**Searching among crystals that contain zirconium for a given elastic constant C11**

Among 15 crystals that contain zirconium, the aim was to find one with an elastic constant C11 of 259.66 GPa, within 8.00 GPa. Each candidate was calculated separately with MACE-MPA-0 in MACE 0.3.16. For each candidate, the mean nearest-neighbour distance was known from earlier calculations. The values were as follows.

\begin{tabular}{lrr}
\hline
candidate & structure & mean nearest-neighbour distance (Å) \\
\hline
ZrNi6Si6 & P6/mmm & 2.391 \\
Zr4CoCu & I422 & 2.733 \\
ZrCoGe2 & P4/nmm & 2.573 \\
ZrCrN2 & P4/mmm & 2.184 \\
Sc7ZrN8 & Fm-3m & 2.260 \\
Mg2ZrHfO6 & P4/mmm & 2.168 \\
ZrSiO4 & P-42\_1m & 1.851 \\
ZrHfW2N4 & P-6m2 & 2.204 \\
ZrNbSiC & R3m & 2.369 \\
Zr4HfO10 & R-3m & 2.216 \\
ZrPtGe2 & P4/nmm & 2.727 \\
ZrAlSiC & P4/mmm & 2.408 \\
Zr2AuBiO6 & P4/mmm & 2.236 \\
ZrHf2Cr2N5 & R3m & 2.174 \\
Zr2V3Mn & R-3m & 2.665 \\
\hline
\end{tabular}

Earlier results showed a trend for crystals that contain zirconium: those with a larger mean nearest-neighbour distance mostly had a lower elastic constant C11. This guided which candidate was tried.

The search began with Sc7ZrN8. Its elastic constant C11 came out as 404.19 GPa. Because the result was too high, the search turned to a larger mean nearest-neighbour distance. ZrPtGe2, with a mean nearest-neighbour distance of 2.727 Å, gave 230.16 GPa. From a straight line through the last two results, the target corresponded to a mean nearest-neighbour distance of about 2.648 Å. Among the candidates left, Zr2V3Mn was nearest at 2.665 Å. Its result was 194.65 GPa. The result for Zr2V3Mn moved away from the target, against the rule of thumb, which showed that the mean nearest-neighbour distance was not all that mattered. The search continued. Since the result was below the target, I moved to a smaller mean nearest-neighbour distance and took ZrAlSiC (2.408 Å). This gave 210.73 GPa. This was too low, so a crystal with a smaller mean nearest-neighbour distance was chosen next: ZrNbSiC, whose mean nearest-neighbour distance was 2.369 Å. It gave 252.91 GPa. The result was within the tolerance, so this crystal was the one looked for.